This section searches for the pressure that brings the lattice parameter a of LaLuAl2O6 (P4/mmm) to 3.7089 Å, within 0.0030 Å. All runs use r2SCAN in VASP 6.6.1. The calculations are possible at 0, 2.5, 5, 7.5 and 10 GPa and at no other setting.

The first run, at 5 GPa, gives 3.6959 Å. The current value is too low, and pressure usually shortens the lattice parameters. The next setting is therefore 2.5 GPa. It returns 3.7089 Å. Since the value is within the tolerance, the search ends.